# Pressure required for a given volume per atom in K6Si2O7 (P2_1/c)

At which pressure does the volume per atom of K6Si2O7 (P2_1/c) reach 15.5 Å³, within 0.2 Å³? This is determined by calculations with MACE-MPA-0 in MACE. Only the settings 0, 4, 8 and 16 GPa are available for calculation.

Starting at 0 GPa, a value of 17.8 Å³ is found.

Because pressure lowers the volume per atom, and the value obtained so far is too high, the search was moved to 4 GPa. This run gave 16.3 Å³.

The last two runs, joined by a straight line, put the target near 6.1 GPa. At 8 GPa, the nearest available setting, 15.4 Å³ is obtained.

The value is within the tolerance, and the search was stopped here, after three runs.